## Screening films that contain lithium for a chosen value of electron affinity

Among 11 films that contain lithium, I searched for one with an electron affinity of 4.21 eV, to within 0.10 eV, calculating candidates one by one with PBEsol in VASP 6.6.1. I list the band gap of each candidate here, as known from earlier calculations.

| candidate | crystal structure | film | band gap (eV) |
|---|---|---|---|
| Li3Al2GaO6(100) | C2/m | 13.0 Å | 2.5 |
| Li2HCl(11-20) | R-3m | 11.6 Å | 3.6 |
| CaLiP(10-10) | P-62m | 18.0 Å | 1.0 |
| Li4HN(001) | I4_1/a | 12.3 Å | 1.1 |
| LiAuF6(10-10) | R-3 | 5.8 Å | 0.7 |
| LiScTe2(11-20) | R3m | 6.9 Å | 1.1 |
| LiMnPO4(100) | I-4 | 9.7 Å | 1.6 |
| Li2S(110) | antifluorite | 12.0 Å | 3.5 |
| LiSbTe2(10-10) | P-3m1 | 14.8 Å | 0.8 |
| NaLiCl2(110) | P4/mmm | 10.7 Å | 5.3 |
| Li3ICl2(110) | I4/mmm | 5.5 Å | 5.1 |

Earlier results for films that contain lithium show that those with a larger band gap mostly have a smaller electron affinity. I use this to guide the choice. The first run, on Li3Al2GaO6(100), gives 2.59 eV. Too low, so I move to a smaller band gap and pick CaLiP(10-10) (1.0 eV). The result is 1.86 eV. The rule of thumb fails for CaLiP(10-10): the result moved away from the target. Clearly the band gap is not all that matters. I keep searching. To bring the value up I go to a smaller band gap: LiAuF6(10-10) at 0.7 eV gives 7.56 eV. Drawing a straight line through the two most recent results, the target corresponds to a band gap of roughly 0.9 eV. Of the candidates left, LiSbTe2(10-10) (0.8 eV) is nearest, and its result is 4.17 eV. This is the crystal I was looking for.